At which biaxial strain in the (11-20) plane does the volume per atom of TaN (NiAs type) reach 10.54 Å³, within 0.01 Å³? Runs with PBE in VASP answer this. Runs are restricted to -1.5, -1, -0.5 and 0 %, and the search is confined to these settings.

Starting at 0 %, the result is 10.76 Å³. It is known that stretching a crystal usually gives it more volume. Because the current value is too high, the next run used -0.5 % and obtained 10.69 Å³.

By a straight line through the last two runs, the target lies at about -1.57 %. Taking the nearest setting, -1.5 %, the result is 10.54 Å³. Since the result is within the tolerance, the search ends.

The table below lists every run described above, in the order in which they were made.

| strain (%) | volume per atom (Å³) |
|---|---|
| 0 | 10.76 |
| -0.5 | 10.69 |
| -1.5 | 10.54 |